This section describes a search among 13 crystals of three elements for one whose density equals 7.248 g/cm³, within 0.200 g/cm³. Each candidate is calculated individually with PBE in CP2K 2026.2.

The following table lists the candidates and their known mean atomic mass.

```
candidate	mean atomic mass (u)
Zn2RhRu (Heusler)	83.7
SiGeO4 (F-43m)	27.5
ZrHf3O8 (C222)	62.9
GeSnO4 (P2_1/m)	42.6
Sc3InB (Pm-3m)	52.1
Ni2RuSi6 (Immm)	43.0
Al2CuAu (P-3m1)	78.6
AlBAs2 (P-4m2)	46.9
TaWSe8 (P422)	99.7
NiCuRu (I4mm)	74.4
Hf3SnO8 (P-4m2)	65.2
Ca2InAg (Amm2)	75.7
SnPb6S7 (R-3)	113.3
```

Previous calculations on crystals of three elements show a tendency for the density to be higher when the mean atomic mass is higher. This tendency informs the choice of the next candidate.

For SiGeO4, the first crystal considered, the calculation gives 2.372 g/cm³. Since the result falls short of the target, the next candidate should have a higher mean atomic mass. Ca2InAg, at 75.7 u, is selected and yields 4.303 g/cm³. As the result is too low, a candidate with a higher mean atomic mass is taken next. For TaWSe8 (99.7 u), the calculation gives 7.114 g/cm³. With this result the search is complete after three runs. The crystal matches 7.248 g/cm³ within the tolerance.